The aim is to find, among 15 crystals of space group I-4, one with a transverse speed of sound of 3.5 km/s (tolerance 0.1 km/s). Each candidate is calculated in turn with MACE-MPA-0 in MACE.

Known mean nearest-neighbour distances from earlier calculations, per candidate:

```
candidate   mean nearest-neighbour distance (Å)
Ta5Nb5Si6                                 2.564
BeSeO4                                    1.643
ZnAlGaSe4                                 2.444
AlGaAg2Se4                                2.495
Hf2SiGeO8                                 1.801
RbLaAu4O8                                 2.123
VBeAg2Se4                                 2.382
ZnCdSn2Sb4                                2.741
ZnCuAgSnS4                                2.369
HfSnTe4                                   2.761
BeCd4Se5                                  2.472
LiAgB2O4                                  1.701
ScAlIn2N4                                 2.011
LiCdAgSiS4                                2.296
MgHgPb2As4                                2.677
```

In crystals of space group I-4, the mean nearest-neighbour distance and transverse speed of sound have mostly moved in opposite directions in earlier results: a larger mean nearest-neighbour distance, a lower transverse speed of sound. That is used to pick the next candidate.

I started with MgHgPb2As4. Result: 1.2 km/s.

That is below target. Next is Hf2SiGeO8, with a smaller mean nearest-neighbour distance of 1.801 Å. Result: 3.5 km/s.

This crystal meets the target within the tolerance. Total: two runs.